The runs below search 8 crystals with the fluorite structure that contain silicon for one with a minimum optical phonon frequency of 234 cm⁻¹, within 3 cm⁻¹. Candidates are taken in turn, and each is calculated with PET-OMat-S in UPET.

Earlier calculations give the mean nearest-neighbour distance of each candidate, and these values are listed in the following table.

| candidate | mean nearest-neighbour distance (Å) |
|---|---|
| TiSi2 | 2.57 |
| PdSi2 | 2.51 |
| SiGe2 | 2.67 |
| RuSi2 | 2.46 |
| PtSi2 | 2.53 |
| CrSi2 | 2.44 |
| CoSi2 | 2.32 |
| NiSi2 | 2.35 |

For crystals with the fluorite structure that contain silicon, earlier results show that the mean nearest-neighbour distance and the minimum optical phonon frequency mostly move in opposite directions, with a larger mean nearest-neighbour distance usually meaning a lower minimum optical phonon frequency. This pattern guided which candidates were tried.

Calculating PtSi2 first yields a minimum optical phonon frequency of 223 cm⁻¹. The value falls short, so PdSi2 is calculated next, as its mean nearest-neighbour distance of 2.51 Å is smaller. This gives 236 cm⁻¹. This crystal is therefore the one the search was looking for, found after two runs.